Which of 12 crystals of space group I-42d had a minimum optical phonon frequency of 101.1 cm⁻¹, to within 9.0 cm⁻¹, was determined by calculating one candidate at a time with PET-OMat-S in UPET.

The following table gives the bulk modulus of the candidates, as found in earlier calculations.

\begin{tabular}{lr}
\hline
candidate & bulk modulus (GPa) \\
\hline
SnSe2 & 8.3 \\
CdSnAs2 & 42.3 \\
LiInS2 & 36.9 \\
NaInS2 & 31.0 \\
Al2CO & 148.7 \\
MgGeN2 & 143.5 \\
LiYS2 & 31.9 \\
KNiO2 & 53.6 \\
Si2PbN4 & 173.5 \\
MgHgTe2 & 34.7 \\
MgZnSe2 & 50.0 \\
Hg2SeS & 44.3 \\
\hline
\end{tabular}

Since earlier results for crystals of space group I-42d had mostly paired a higher bulk modulus with a higher minimum optical phonon frequency, this relation was used to pick the next candidate.

The search started with MgHgTe2, for which the result was 26.8 cm⁻¹.

Since the value was below the target, the search moved to a higher bulk modulus with KNiO2, at 53.6 GPa, which gave 97.9 cm⁻¹.

The result matched the target of 101.1 cm⁻¹ within the tolerance, so this crystal was the one sought.